The target is a mean nearest-neighbour distance of 2.6727 Å for TaW (Cmmm), with a tolerance of 0.0030 Å. The setting to be varied is the thickness of a film with (100) faces. All runs use r2SCAN in the unnamed code. The choice of setting is limited. A run can be made at 6.4, 8, 9.6 and 11.1 Å only.

At 11.1 Å, the starting point, the value is 2.6990 Å.

The value from the first run is too high. That run used the outermost setting, so nothing lies further in that direction. We therefore turn to 8 Å, and obtain 2.6714 Å. The result is close enough to 2.6727 Å. The search is complete after two runs.